Setting the Fermi velocity of SnSb (P6/mmm) by varying the pressure

Calculations with PBEsol in Elk 10.4.9 are used to find a pressure for SnSb (P6/mmm). At that setting, the Fermi velocity should equal 13.566 ×10⁵ m/s within 0.030 ×10⁵ m/s. The geometries were not relaxed with the same method. They had been relaxed with r2SCAN in advance. Runs are possible at 0, 1.5, 3 and 6 GPa, and at no other setting.

The first run, at 3 GPa, gives 13.725 ×10⁵ m/s. The result lies too high. A single run cannot tell us the direction. A second run at 6 GPa gives 14.013 ×10⁵ m/s.

Drawing a straight line through the last two points, we expect the target near 1.3 GPa. The run at 1.5 GPa, the nearest setting, gives 13.564 ×10⁵ m/s. That value falls within the tolerance, and the search stops here.